The goal is a volume per atom of 15.349 Å³ for TiNbSi2Ge2 (F222), within 0.020 Å³, by adjusting the strain along [010] under uniaxial stress. The runs below were done with PBE in CP2K. Only the following settings can be run: -2, -1, 0, +1 and +2 %.

I started at -2 %, which gives 15.218 Å³. The value so far is too low. Since stretching a crystal usually gives it more volume, the next setting to try is -1 %, which gives 15.342 Å³. That counts as a match for the target, and the search is finished after two runs.